Share of Zr replaced by Ti as a control on the refractive index of ZrO2 (P4_2/nmc)

This search looks for the share of Zr replaced by Ti that brings the refractive index of ZrO2 (P4_2/nmc) to 2.848 within 0.020. All runs use PBEsol in VASP. Runs are possible at 0, 25, 50, 75 and 100 % only, so the answer has to be one of these settings.

With the setting at 25 %, the first result is 2.408. This is too low, and one run does not show which way to go, so a second run is made at 0 %. It gives 2.365. That step was in the wrong direction. On the other side, at 50 %, the result is 2.468.

The direction was right, the distance not. At 75 %, further on, the result is 2.679. The last two runs, joined by a straight line, point to about 95 %. The run is made at 100 %, the nearest available setting, with a result of 2.844. That result lies close enough to 2.848, so no further run is needed.

Below, the runs are collected in the order in which they were performed.

```
share replaced (%)  long-wavelength refractive index
25                                             2.408
0                                              2.365
50                                             2.468
75                                             2.679
100                                            2.844
```